Using PBEsol in VASP, I searched for the pressure at which InBPN (P3m1) has a maximum zone-centre phonon frequency without LO shift of 938 cm⁻¹, with a tolerance of 5 cm⁻¹. For this part of the report, the only settings that could be modelled were 0, 4, 8 and 12 GPa.

The first run, at 8 GPa, gives 973 cm⁻¹. Since this is too high and a single run gives no direction, a second run followed at 12 GPa, giving 993 cm⁻¹.

The last two runs, joined by a straight line, point to about 1.0 GPa. At 0 GPa, the closest setting to that, the value is 928 cm⁻¹. The results at 0 GPa and 8 GPa are on either side of the target, so 4 GPa was chosen next. This gives 951 cm⁻¹. Although 938 cm⁻¹ falls between the results for the adjacent settings 0 GPa and 4 GPa, neither result is within the tolerance, so no suitable setting was found. The best available is 0 GPa, which gives 928 cm⁻¹. A linear estimate between the two places the target at about 1.7 GPa.